**The volume per atom of MgTe (wurtzite) and the strain along [0001] under uniaxial stress needed to reach a given value**

Our aim is to find the strain along [0001] under uniaxial stress at which MgTe (wurtzite) has a volume per atom of 34.718 Å³, within 0.020 Å³. To this end we carry out a series of MACE-MPA-0 calculations in MACE 0.3.16. We should keep in mind that runs are possible only at 0, +0.8, +1.6 and +2.4 %.

The search opens with a run at 0 %, which gives 34.481 Å³. To correct a value that is too low, we use the fact that stretching a crystal usually gives it more volume. It points to +1.6 % as the next setting, for which we find 34.721 Å³. This meets the target of 34.718 Å³ within the tolerance, which brings the search to an end.